I searched 12 oxygen-doped crystals that contain nitrogen for one with a substitution energy of -2.13 eV, allowing 0.10 eV either way. The substitution energy of each candidate came from a separate PBE calculation in the unnamed code.

Here is the change in volume per atom of each candidate, taken from earlier calculations:

| candidate | crystal structure | defect | change in volume (%) |
|---|---|---|---|
| Nb2CN | Imm2 | O-doped, cell of 32 atoms | 0.08 |
| AlW2N | P6_3/mmc | O-doped, cell of 32 atoms | 0.22 |
| BaCa3Zn2N4 | Amm2 | O-doped, cell of 30 atoms | 0.01 |
| InN | wurtzite | O-doped, cell of 36 atoms | 0.61 |
| HfWN2 | P-6m2 | O-doped, cell of 36 atoms | 0.17 |
| Sc4In3N7 | C2/m | O-doped, cell of 28 atoms | 0.13 |
| Zr4Hf3N7 | C2/m | O-doped, cell of 28 atoms | 0.07 |
| Si3Ge3N8 | P-6 | O-doped, cell of 42 atoms | 1.40 |
| Ti5C2N3 | C2/m | O-doped, cell of 30 atoms | -0.11 |
| HfGe5N8 | Pm | O-doped, cell of 28 atoms | 1.50 |
| HfTi2N3 | P2/m | O-doped, cell of 24 atoms | 0.29 |
| Sc3HfN4 | Pm-3m | O-doped, cell of 32 atoms | -0.07 |

A helpful pattern from earlier work on oxygen-doped crystals that contain nitrogen is that those with a larger change in volume per atom mostly have a higher substitution energy. We can use that to decide which candidate to try.

The first candidate is O-doped HfTi2N3, and its substitution energy comes out at -1.46 eV. Too high, so the next choice is a crystal whose change in volume per atom is smaller. That is O-doped Sc3HfN4, at -0.07 %, and it comes out at -2.09 eV. That is close enough to -2.13 eV, so the search stops with this crystal.